## Looking through crystals that contain magnesium for a given maximum zone-centre phonon frequency without LO shift

The question is which of 11 crystals that contain magnesium reaches a maximum zone-centre phonon frequency without LO shift of 284.97 cm⁻¹ within 20.00 cm⁻¹. Each candidate gets its own r2SCAN calculation in VASP.

The mean atomic mass is already known for every candidate and is listed below.

| candidate | mean atomic mass (u) |
|---|---|
| CaMg2Sb2 (P-3m1) | 66.4 |
| MgHfO3 (R3m) | 50.2 |
| MgO (P4_2/mnm) | 20.2 |
| MgSn2Se2S (P-3m1) | 75.3 |
| MgSnN2 (R3m) | 42.8 |
| MgAuSb (half-Heusler) | 114.3 |
| MgTe (rock salt) | 76.0 |
| KMgF3 (cubic perovskite) | 24.1 |
| Mg2C (antifluorite) | 20.2 |
| Mg4PI5 (P-62m) | 76.3 |
| MgGeN2 (P3m1) | 31.2 |

In earlier results for crystals that contain magnesium, the mean atomic mass and the maximum zone-centre phonon frequency without LO shift mostly move in opposite directions, with a higher mean atomic mass usually meaning a lower maximum zone-centre phonon frequency without LO shift. This guides my choice.

1. For MgTe, the first candidate, I get 145.01 cm⁻¹.
2. The value falls short, so the next candidate is CaMg2Sb2, with the lower mean atomic mass of 66.4 u. I get 251.94 cm⁻¹.
3. The result is too low. Next is MgHfO3, whose mean atomic mass is lower at 50.2 u, and it gives 702.82 cm⁻¹.

I made three runs in total and stop here. The mean atomic mass of the wanted crystal should lie between 50.2 u and 66.4 u, according to the results and the guiding rule, yet no candidate left to try falls between those values. The closest I came was 251.94 cm⁻¹, for CaMg2Sb2.